### A screen of sheets that contain iodine for a chosen electron affinity

This search looks among 14 sheets that contain iodine for one whose electron affinity equals 3.773 eV, within 0.040 eV. Candidates are calculated one after the other with r2SCAN+rVV10 in VASP. The calculations start from structures that were relaxed earlier with PBE+D3(BJ).

Before the search begins, the band gap of each candidate is taken from earlier calculations and listed in the table that follows.

| candidate | form | band gap (eV) |
|---|---|---|
| InAgI4 | 2 layers | 0.8 |
| SbAsI6 | 2 layers | 2.2 |
| NbIBrO | single layer | 1.1 |
| PbI2 | 3 layers | 2.7 |
| CdGeI4 | 3 layers | 2.2 |
| CrI2 | 2 layers | 0.4 |
| Sb2S2IBr | 2 layers | 1.9 |
| AuI | 3 layers | 1.6 |
| BiSbSe2I2 | 2 layers | 1.6 |
| AgI | 2 layers | 2.0 |
| BiIO | 3 layers | 1.9 |
| BiI3 | 3 layers | 2.7 |
| SbI3 | 3 layers | 2.3 |
| BiSbI6 | 3 layers | 2.4 |

The choice of candidates is guided by earlier results for sheets that contain iodine: there, a larger band gap mostly comes with a smaller electron affinity.

The first crystal to be calculated is SbI3, and the result is 3.906 eV. The result is above the target. The search therefore moves to a crystal with a larger band gap, PbI2 (2.7 eV), which gives 3.763 eV. That meets the target of 3.773 eV within the tolerance, and the search stops after two runs.